**Finding the strain along [110] under uniaxial stress that gives Hf4CN2 (I-4m2) a target density**

We want the strain along [110] under uniaxial stress at which Hf4CN2 (I-4m2) has a density of 13.285 g/cm³, to within 0.007 g/cm³. The runs use PET-OMat-S in UPET. The available settings are -2.25, -1.5, -0.75 and 0 %. There are no runs at any other setting.

We start at 0 %. That gives 13.186 g/cm³.

The value so far is too low. Since stretching a crystal usually lowers its density, the next setting to try is -0.75 %, on the side that this points to. It gives 13.235 g/cm³.

Draw a straight line through the last two points: it hits the target near -1.52 %. We take -1.5 %, the closest setting, and get 13.284 g/cm³.

Inside the tolerance. The search finishes after three runs.